# The pressure at which Ba2SrTi3O9 (Cmmm) attains a prescribed band gap

Calculations with r2SCAN in VASP are used to find the pressure at which the band gap of Ba2SrTi3O9 (Cmmm) matches 2.20 eV, with a tolerance of 0.01 eV. Runs were possible at 0, 4, 8, 12 and 16 GPa only, and the discussion below is confined to these settings.

At 12 GPa, the initial calculation yields a value of 2.33 eV. This value is above the target, and a single run does not reveal in which direction the setting should change. A second calculation is therefore made at 4 GPa, giving 2.25 eV.

The straight line defined by the last two results crosses the target at roughly −1.0 GPa. The run at 0 GPa, the nearest setting, gives 2.20 eV. The deviation from the target is within the tolerance. The search is accordingly complete after three runs.